### Finding the share of Ge replaced by Si that gives GeSeS (Pc) a chosen volume per atom

The aim here is to find the share of Ge replaced by Si at which the volume per atom of GeSeS (Pc) reaches 23.575 Å³, to within 0.030 Å³. This was done with calculations using LDA in GPAW. In practice, runs were possible at the following settings and no others: 0, 25, 50, 75 and 100 %.

The first run, at 75 %, gives 22.885 Å³. The result is too low, and a second point is needed to know which way to go. At 100 % the value is 22.584 Å³. A straight line through the last two runs reaches the target at about 18 %. The nearest available setting is 25 %, which gives 23.501 Å³. The last step went the right way but not far enough, so the next run was further on, at 0 %. It gives 23.674 Å³. The search found no setting within the tolerance. The results for 0 % and 25 %, which are neighbours, lie on either side of the target of 23.575 Å³. Of these, 25 % is closer, with 23.501 Å³. By linear interpolation, the target would be reached at about 14 %.